For GaS (P-6m2), we look for the number of layers at which the ionisation energy comes to 5.812 eV, within 0.030 eV. Each run is a calculation with PBE+D3(BJ) in GPAW 26.7.0. Calculations are available only at the following settings: 1, 2, 3 and 4 layers.

A first run at 2 layers yields 5.976 eV. The result is too high, but one run says nothing about the direction. A second run at 3 layers gives 5.819 eV. With this, the target of 5.812 eV is met within the tolerance, and the search is complete.